**The maximum atomic spin moment of CoRh (R-3m) as a function of biaxial strain in the (11-20) plane**

The task is to find the biaxial strain in the (11-20) plane at which CoRh (R-3m) has a maximum atomic spin moment of 1.964 μB, to within 0.004 μB. Calculations with PBE, run in FLEUR MaX-R8.1, are used for this. For this question, the available settings are 0, +1.2, +2.4 and +3.6 % only.

The first run, at 0 %, gives 1.931 μB. Since the first run sat at the end of the available range and fell short of the target, the remaining candidates all lie on one side. +2.4 % is taken next and yields 1.995 μB. A linear estimate gives about +1.2 %. The next run uses the nearest available setting, +1.2 %, and yields 1.966 μB. This is within the tolerance, so the search ends.